The question is which of 11 crystals of space group Imm2 has a mean nearest-neighbour distance of 2.5816 Å, within 0.0200 Å. The mean nearest-neighbour distance is calculated for one candidate at a time with vdW-DF-C09 in SIESTA.

The table below gives the mean atomic mass of each candidate, which is already available.

| candidate | mean atomic mass (u) |
|---|---|
| VBrClO | 46 |
| AlGa2P3 | 43 |
| Ta2AsP | 117 |
| Sr2TaS2O2 | 65 |
| Sr2OsS2O2 | 66 |
| TiAl8Co4NiPt2 | 59 |
| Li2SiTe3 | 71 |
| CuSi2P3 | 35 |
| Li3SnC2 | 27 |
| IrRu3 | 124 |
| ZnCd4Te5 | 115 |

In earlier results for crystals of space group Imm2, those with a higher mean atomic mass have mostly had a larger mean nearest-neighbour distance as well, and this guides the choice here.

The first candidate is TiAl8Co4NiPt2, and its mean nearest-neighbour distance comes out at 2.4840 Å. Being too low, this calls for a candidate with a mean atomic mass that is higher. Li2SiTe3, at 71 u, gives 2.5892 Å. Since this meets the target value 2.5816 Å, the search is finished.